The aim is to find the biaxial strain in the (0001) plane that brings the minimum direct gap of Ca2AsCl (P3m1) to 2.071 eV, within a tolerance of 0.009 eV. The calculations are carried out with PBE+D3 in SIESTA. The accessible settings are limited to -1.5, 0, +1.5 and +3 %, and the answer is therefore confined to these values.

At 0 %, the result was 2.002 eV. As the value is too low and the direction is not yet known, a second point was calculated at +1.5 %. The result was 2.066 eV. The target is thus met within the tolerance, and the search concludes.